For KZnF3 (cubic perovskite), the biaxial strain in the (001) plane is to be found at which the mean nearest-neighbour distance comes to 2.2317 Å, with a tolerance of 0.0020 Å. The runs are done with SevenNet-l3i5 in SevenNet. No settings other than -0.5, 0, +0.5 and +1 % are accessible for the runs.

First, 0 % is tried. This gives 2.2345 Å. It is known that stretching a crystal usually moves its atoms apart. With the current value too high, the search was therefore moved to -0.5 %, which gave 2.2270 Å. The search ends without a setting inside the tolerance. Of the two neighbouring settings -0.5 % and 0 %, whose results enclose the target of 2.2317 Å, the closer one is 0 %, at 2.2345 Å. Linear interpolation between them places 2.2317 Å at about -0.19 %.